The task is to find the thickness of a film with (110) faces at which InN (zinc blende) has a band gap of 0.645 eV, to within 0.008 eV. The calculations use revTPSS in VASP 6.6.1. The atomic positions and cell shapes come from an earlier relaxation with PBE. Only the following settings are available for runs: 3.6, 5.4, 7.1 and 8.9 Å.

At 5.4 Å, the starting point, the result is 0.668 eV.

We are above the target and do not yet know in which direction the value falls, so a second run is made at 8.9 Å. It yields 0.456 eV.

Since the target falls between the values at 5.4 Å and 8.9 Å, the next run is at 7.1 Å, in between. The result is 0.648 eV.

The value falls within the tolerance, so no further runs are needed. In all, the search took three runs.